### Matching a desired volume per atom within crystals of four elements

A crystal with a volume per atom of 22.8 Å³, within 0.9 Å³, is sought among 9 crystals of four elements. One candidate at a time is calculated with MACE-MPA-0 in MACE 0.3.16. The candidates and their known mean atomic masses are listed below.

| candidate | mean atomic mass (u) |
|---|---|
| SrCa2IrO6 (Fm-3m) | 45.6 |
| Mg3CdGe4O8 (Pm) | 37.7 |
| BeAg2SiO4 (Pc) | 39.6 |
| In3BiAsP (Pm) | 109.9 |
| Zn2CdHgS4 (Cm) | 71.5 |
| Ba8Sb4H2O (I4/mmm) | 106.9 |
| Cr4AlCuS8 (F-43m) | 39.6 |
| CrIn2TeO8 (Cmmm) | 44.8 |
| Ba3ZnP2Se (P4/mmm) | 88.3 |

We rely on a trend found in earlier results for crystals of four elements. A higher mean atomic mass there mostly comes with a larger volume per atom. This trend informs which candidate to try.

Starting with Ba3ZnP2Se, the result is 35.0 Å³. Since the value is too high, SrCa2IrO6 is taken next for its lower mean atomic mass of 45.6 u. The result is 15.2 Å³. The value lies below the target. The next choice is Zn2CdHgS4, with a higher mean atomic mass of 71.5 u. It gives 23.3 Å³. The result agrees with the target of 22.8 Å³ within the tolerance. This crystal is the one looked for.